The task is to find which of 11 crystals that contain aluminium has a formation energy of -0.47 eV/atom, within 0.02 eV/atom. We calculate the formation energy one candidate at a time with PET-MAD-S 1.6 in UPET.

The table below lists the mean nearest-neighbour distance of each candidate from earlier calculations.

```json
[
  {"candidate": "Al2Cu", "structure": "I4/mmm", "mean nearest-neighbour distance (Å)": 2.604},
  {"candidate": "AlGa2Sb2As", "structure": "I-4m2", "mean nearest-neighbour distance (Å)": 2.729},
  {"candidate": "Y2Sc2Al3N7", "structure": "R-3m", "mean nearest-neighbour distance (Å)": 2.189},
  {"candidate": "AlCuIr", "structure": "C2/m", "mean nearest-neighbour distance (Å)": 2.519},
  {"candidate": "TiAlWC", "structure": "P-3m1", "mean nearest-neighbour distance (Å)": 2.275},
  {"candidate": "Al2CuPt", "structure": "P-3m1", "mean nearest-neighbour distance (Å)": 2.549},
  {"candidate": "Al2Ga3InAs6", "structure": "P31m", "mean nearest-neighbour distance (Å)": 2.469},
  {"candidate": "Ga3AlAs4", "structure": "P3m1", "mean nearest-neighbour distance (Å)": 2.456},
  {"candidate": "Al4AsP3", "structure": "Pmm2", "mean nearest-neighbour distance (Å)": 2.382},
  {"candidate": "HfTaAl4", "structure": "F-43m", "mean nearest-neighbour distance (Å)": 2.723},
  {"candidate": "Al6SbAs3P2", "structure": "Cm", "mean nearest-neighbour distance (Å)": 2.435}
]
```

For crystals that contain aluminium, earlier results link a larger mean nearest-neighbour distance to a higher formation energy in most cases, and the search follows this trend.

The first candidate is Y2Sc2Al3N7, with a formation energy of -1.66 eV/atom.

That is too low, so the next candidate has a larger mean nearest-neighbour distance: Al2Cu, at 2.604 Å. It gives -0.12 eV/atom.

The linear estimate from the last two results points to a mean nearest-neighbour distance near 2.510 Å. We take AlCuIr (2.519 Å), the nearest of those left, and get -0.44 eV/atom.

That is too high, so the next candidate has a smaller mean nearest-neighbour distance: Al2Ga3InAs6, at 2.469 Å. It gives -0.47 eV/atom.

This crystal satisfies the target of -0.47 eV/atom within the tolerance, and the search closes after four runs.